The minimum direct gap of 10 crystals that contain palladium is not yet known. One with 1.7 eV, within 0.1 eV, is wanted. They are calculated one at a time with r2SCAN in the unnamed plane-wave code.

For each candidate, the mean nearest-neighbour distance is already known from earlier calculations. The values follow.

| candidate | mean nearest-neighbour distance (Å) |
|---|---|
| K2PdC2 (P-3m1) | 2.103 |
| Nb2Pd3S8 (Pbam) | 2.362 |
| Li2PdS2 (Immm) | 2.374 |
| CePdSn (half-Heusler) | 2.897 |
| CsNaPdI2Br4 (I-4m2) | 2.836 |
| BaPdS3 (P6_3/mmc) | 2.588 |
| ScPdSb (half-Heusler) | 2.746 |
| TiPdSi (half-Heusler) | 2.530 |
| YPdBi (half-Heusler) | 2.896 |
| ThPdSn (half-Heusler) | 2.935 |

Among crystals that contain palladium, those with a larger mean nearest-neighbour distance mostly have a smaller minimum direct gap. Earlier results show this. The search uses it. First comes YPdBi, with a minimum direct gap of 0.2 eV. This is below the target. A candidate with a smaller mean nearest-neighbour distance is needed, and K2PdC2 (2.103 Å) is chosen. It gives 1.6 eV. This is the crystal that was sought. The search ends.